The aim is to find the volume per atom at which GaAs (zinc blende) has a band gap of 3.73 eV, within 0.02 eV. Method: r2SCAN50 in VASP 6.6.1. The search is limited to 21.234, 22.138, 22.59 and 23.041 Å³, as runs at other settings are not possible.

Starting at 21.234 Å³ gives 4.16 eV. Starting at the extreme setting left a value that is too high. Every remaining setting lies on one side. The next run uses 22.59 Å³ and gives 3.93 eV. The direction holds, so the next run continues to 23.041 Å³. It gives 3.74 eV. The result lies within the tolerance, so no further run is needed.